## Search among crystals that contain zirconium for a specified Debye temperature

This memo reports a search among 11 crystals that contain zirconium for one with a Debye temperature of 521.0 K, to within 9.0 K. Candidates are calculated one after another with SevenNet-0 using SevenNet.

Listed below is the mean atomic mass of each candidate, known in advance.

| candidate | mean atomic mass (u) |
|---|---|
| Sr2ZrPbO6 (C2/m) | 57 |
| Zr4Hf2P5C (P3m1) | 74 |
| Zr3Co3Si2Ge (P-62m) | 64 |
| ZrPbN2 (R-3m) | 82 |
| ZrHfSeC (R3m) | 90 |
| NaLaZr2O6 (P4/mmm) | 44 |
| Zr2HfNbO8 (Cm) | 48 |
| ZrHfTiN3 (I4mm) | 60 |
| ZrSiC2 (P6_3mc) | 36 |
| ZrHfTi4N6 (C2/m) | 45 |
| ZrZn3 (Cu3Au type) | 72 |

Guided by earlier results for crystals that contain zirconium, where a higher mean atomic mass mostly came with a lower Debye temperature, the search picks candidates accordingly.

Zr4Hf2P5C was calculated first and gives 392.3 K. That is too low, so a crystal with a lower mean atomic mass is next: Zr2HfNbO8, with a mean atomic mass of 48 u. It gives 311.3 K. The result for Zr2HfNbO8 moved away from the target, against the rule of thumb, so mean atomic mass is not all that counts. The search continues. Since the result falls short, ZrSiC2 is chosen for its lower mean atomic mass of 36 u. Result: 524.7 K. That matches the target of 521.0 K, and the search ends after three runs.